### Finding the biaxial strain in the (001) plane that gives Si2GeSnO8 (P2/m) a chosen band gap

Calculations with PBE in GPAW are used to find the biaxial strain in the (001) plane at which the band gap of Si2GeSnO8 (P2/m) comes to 1.965 eV, within 0.040 eV. For this question the available settings are -2.4, -1.2, 0, +1.2 and +2.4 %. No other values can be computed.

At 0 %, the first run yields 2.148 eV.

This lies above the target. To see which way the value moves, a second run is made at -1.2 %, which gives 2.331 eV.

Following a straight line through the last two runs, the target lies near +1.2 %. The next run uses +1.2 %, the nearest setting, and gives 1.989 eV.

The target, 1.965 eV, is reached within the tolerance, so the search ends.